At what strain along [1-100] under uniaxial stress does the band gap of AlInO3 (R3c) reach 3.081 eV, within 0.006 eV? Calculations with SCAN in VASP answer this. The crystal structures had been relaxed with PBEsol before these calculations. Runs are available only at -1, 0, +1 and +2 %.

The search starts at 0 %. The result there is 3.065 eV. This is too low. One run does not show which way to go, so a second run is made at +2 %. It gives 2.970 eV.

Wrong direction. The search switches to −1 %. There the value is 3.081 eV. That is within the allowed distance from 3.081 eV. The search is complete.